MgZnO2 (R-3m): finding the strain along [0001] under uniaxial stress that gives the wanted birefringence

Our target is a birefringence of -0.0325 for MgZnO2 (R-3m), within 0.0010. We vary the strain along [0001] under uniaxial stress and calculate each setting with PBEsol in VASP. We restrict the search to -2, 0, +1 and +2 %, since the setup allows runs at these settings only.

We begin with a run at 0 %, which gives -0.0394. We are below the target, but one result cannot show the direction. A second run at +2 % gives -0.0263. By a linear estimate, the target lies at about +1.1 %. The run at +1 %, the nearest available setting, gives -0.0328. The value is close enough to -0.0325, so no further runs follow.